Our goal is to find, among 14 films with (11-20) faces, a crystal with an ionisation energy of 4.926 eV, to within 0.100 eV. The ionisation energy is calculated with LDA in SIESTA 5.4.2, one candidate at a time. We took the structures as relaxed with r2SCAN and did not relax them again.

Earlier calculations give us the band gap of every candidate, as listed here:

```
candidate          crystal structure              film  band gap (eV)
CdHgSeS(11-20)                  P3m1             8.5 Å           1.35
GeSnSeS(11-20)                   R3m             8.0 Å           0.88
PbClF(11-20)                P6_3/mmc             8.5 Å           3.78
AlGaPN(11-20)                   P3m1             3.5 Å           2.42
Si(11-20)                        R-3  11.7 Å, H-capped           0.59
YH2Cl(11-20)                  P6/mmm            11.4 Å           0.90
Na2PdC2(11-20)                 P-3m1             6.7 Å           0.65
Zn2HgTe3(11-20)                 P3m1             4.4 Å           2.15
Zr2HfS6(11-20)                 P-3m1             7.0 Å           1.01
GaP(11-20)                  wurtzite             3.8 Å           1.88
Ga2InB2Sb5(11-20)                R3m             4.1 Å           1.13
YAlO3(11-20)                    R-3c             5.3 Å           4.06
LiTaO2(11-20)               P6_3/mmc             7.2 Å           0.22
ScInCu2O4(11-20)               P-3m1             6.5 Å           0.70
```

Earlier results for films with (11-20) faces show that those with a larger band gap mostly have a higher ionisation energy, and we use this to guide the choice.

1. We begin with CdHgSeS(11-20). The calculation gives 6.035 eV.
2. The result exceeds the target. The next choice, Si(11-20), has a smaller band gap of 0.59 eV and gives 4.592 eV.
3. The linear estimate from the last two results is a band gap of about 0.77 eV. We take ScInCu2O4(11-20) (0.70 eV), the closest one left, and get 4.935 eV.

That settles it: this is the crystal we were looking for, found after three runs.